# Looking through sheets that contain bromine for a given ionisation energy

Goal: an ionisation energy of 6.025 eV, within 0.050 eV, among 13 sheets that contain bromine. The ionisation energy comes from LDA calculations in GPAW, one candidate at a time. The structures used here come from earlier relaxations with rev-vdW-DF2. The following table shows the band gap of the candidates, as obtained in earlier calculations.

| candidate | form | band gap (eV) |
|---|---|---|
| Al2InTlBr8 | 2 layers | 2.20 |
| GePbPBr | single layer | 0.68 |
| MnZnBr4 | single layer | 1.13 |
| CrGaS2Br2 | single layer | 0.25 |
| GaSBr | single layer | 1.30 |
| MoBr2O2 | 2 layers | 0.93 |
| CrSBr | single layer | 0.28 |
| PbBr2 | parallel, Br over Pb | 2.49 |
| SnPbBr4 | single layer | 2.13 |
| CrBr3 | single layer | 1.34 |
| InBr | single layer | 2.40 |
| AlTlBr4 | 2 layers | 2.47 |
| CdPbBr4 | 2 layers | 2.73 |

For sheets that contain bromine, earlier results suggest that a larger band gap mostly goes with a higher ionisation energy, and the choice of candidates follows this.

The calculation for GePbPBr, the first candidate, gives 5.466 eV. That is too low, so the next candidate should have a larger band gap: CrBr3, with 1.34 eV. It gives 6.306 eV. The last two results, on a straight line, call for a band gap near 1.12 eV. MnZnBr4 comes closest with 1.13 eV and gives 6.033 eV. The search is complete after three runs, since this crystal is the one that was looked for.